### Which biaxial strain in the (11-20) plane gives NaCNO (R3m) the wanted mean nearest-neighbour distance

Using Quantum ESPRESSO with PBEsol, runs for NaCNO (R3m) at different values of biaxial strain in the (11-20) plane are made until the mean nearest-neighbour distance comes within 0.001 Å of 1.503 Å. Only -2, -1, 0, +1 and +2 % are available as settings for the runs.

First run at 0 %: 1.511 Å.

Because stretching a crystal usually moves its atoms apart, a value that is too high means stepping toward −1 %. Result: 1.507 Å.

Fitting a straight line to the last pair of runs points to about −2.0 %. At −2 %, the nearest setting on offer, the result is 1.503 Å.

Close enough to 1.503 Å. Done after three runs.

The table below collects every run so far, in order of execution.

\begin{tabular}{lr}
\hline
strain (\%) & mean nearest-neighbour distance (Å) \\
\hline
0 & 1.511 \\
-1 & 1.507 \\
-2 & 1.503 \\
\hline
\end{tabular}